# Picking one of the crystals of space group P6/mmm by its Young's modulus

The target was a Young's modulus of 220 GPa, within 10 GPa, and the candidates were 13 crystals of space group P6/mmm. I calculated them one at a time with PET-MAD-S 1.6 in UPET 0.3.1.

I started from the mean nearest-neighbour distance values that earlier calculations had produced for the candidates:

```json
[
  {"candidate": "WS2O", "mean nearest-neighbour distance (Å)": 2.119},
  {"candidate": "Li4CuAsF3", "mean nearest-neighbour distance (Å)": 1.991},
  {"candidate": "BaSb2", "mean nearest-neighbour distance (Å)": 3.258},
  {"candidate": "Zr3NbB8", "mean nearest-neighbour distance (Å)": 2.045},
  {"candidate": "Ta4Al3", "mean nearest-neighbour distance (Å)": 2.636},
  {"candidate": "YGa2", "mean nearest-neighbour distance (Å)": 2.663},
  {"candidate": "YPb2", "mean nearest-neighbour distance (Å)": 3.229},
  {"candidate": "SrIn2", "mean nearest-neighbour distance (Å)": 3.088},
  {"candidate": "Cu3W4", "mean nearest-neighbour distance (Å)": 2.498},
  {"candidate": "SrHg2", "mean nearest-neighbour distance (Å)": 3.114},
  {"candidate": "Li2La", "mean nearest-neighbour distance (Å)": 3.131},
  {"candidate": "MgTiB4", "mean nearest-neighbour distance (Å)": 1.978},
  {"candidate": "Ta4Cu3", "mean nearest-neighbour distance (Å)": 2.570}
]
```

For crystals of space group P6/mmm, a larger mean nearest-neighbour distance had mostly gone with a lower Young's modulus in earlier results. I chose candidates with that in mind.

1. The search began with Li2La, for which I got 24 GPa.
2. The result fell short, so the next pick was Cu3W4, which has a smaller mean nearest-neighbour distance (2.498 Å). That gave 220 GPa.

The result was within the tolerance, so the search among the crystals ended here after two runs.